The question here is what strain along [001] under uniaxial stress brings the volume per atom of BN (zinc blende) to 5.79 Å³, to within 0.01 Å³. Calculations with HISS in the unnamed plane-wave code answer it. Calculations were possible at 0, +1.2, +2.4 and +3.6 %, and at no other settings.

First run at +3.6 %: 5.89 Å³. Stretching a crystal usually gives it more volume. Given that the value is too high, +2.4 % is the sensible next setting, and it gives 5.84 Å³. A straight line through the last two runs reaches the target at about +1.2 %. The nearest available setting is +1.2 %, which gives 5.79 Å³. Close enough to the target of 5.79 Å³. Done after three runs.